**Tuning of the lattice parameter c of Mg3Sb2 (P-3m1) by pressure**

For Mg3Sb2 (P-3m1), the pressure giving a lattice parameter c of 7.191 Å within 0.008 Å is located with PBEsol calculations in VASP 6.6.1. Only 0, 1, 2 and 3 GPa are supported as settings for new runs.

Starting at 3 GPa, the result is 7.034 Å. It is known that pressure usually shortens the lattice parameters. With the current value too low, 1 GPa was therefore chosen next, and 7.131 Å was obtained. From a straight line through the last two results, the target is expected at about −0.2 GPa. The run at 0 GPa, the nearest possible, gives 7.189 Å. This result lies within the tolerance of the target value, so no further runs were made.